Searching among crystals that contain antimony for a chosen transverse speed of sound

The question is which of 8 crystals that contain antimony has a transverse speed of sound within 0.030 km/s of 2.164 km/s. Calculations with PET-MAD-S 1.6 in UPET are made for one candidate after another.

The mean nearest-neighbour distance of each candidate is known from earlier calculations. The following table lists these values.

\begin{tabular}{lr}
\hline
candidate & mean nearest-neighbour distance (Å) \\
\hline
Be2SiSnSb3As (P1) & 2.4019 \\
AlIn2Sb2As (I-4m2) & 2.6707 \\
AlGaInSb3 (Cm) & 2.6867 \\
Al5Ga3Sb4As4 (Cm) & 2.5238 \\
Ga3InSb4 (P-4m2) & 2.6858 \\
InSb (R-3m) & 3.0395 \\
AlGa2SbN2 (Cm) & 2.0747 \\
LiSbSe2 (R-3m) & 2.8324 \\
\hline
\end{tabular}

Within crystals that contain antimony, earlier results show a trend. Those whose mean nearest-neighbour distance is larger mostly have a transverse speed of sound that is lower. This trend guides which candidate is taken next. The first calculation is for InSb. It yields a transverse speed of sound of 1.934 km/s. Being below the target, this calls for a candidate with a smaller mean nearest-neighbour distance. LiSbSe2, at 2.8324 Å, gives 2.180 km/s. This crystal is therefore the one that was sought.